Which of the 11 crystals that contain mercury reaches a density of states near the Fermi level of 0.16 states/eV per atom, within 0.01 states/eV per atom? The candidates are calculated in turn with PBE+D3(BJ), using GPAW. The calculations use structures that had previously been relaxed with PBEsol.

The mean atomic mass is already known for each candidate and is listed below.

```
candidate,mean atomic mass (u)
HgPbTe2 (P4/mmm),165.7
MgHgS2 (P4/mmm),72.3
CdHgS2 (P4/mmm),94.3
Cs2HgGeCl6 (Amm2),75.2
Zn2HgSn (F-43m),112.5
MgHg2 (I4/mmm),141.8
HgPbS2 (P4/mmm),118.0
BeHgS2 (P4/mmm),68.4
Li4HgGeO4 (C2/m),36.5
HgPbSe2 (P4/mmm),141.4
ZnHgS2 (P4/mmm),82.5
```

Earlier results for crystals that contain mercury show that those with a higher mean atomic mass mostly have a higher density of states near the Fermi level. This guides the choice of the next candidate.

We begin with MgHg2, which gives 0.27 states/eV per atom. This is too high, so a crystal with a lower mean atomic mass is chosen next: ZnHgS2, with a mean atomic mass of 82.5 u. It gives 0.26 states/eV per atom. The result exceeds the target. The next candidate therefore has a lower mean atomic mass: Li4HgGeO4 (36.5 u), which gives 0.16 states/eV per atom. Since this is within the tolerance, this crystal is the one that was looked for.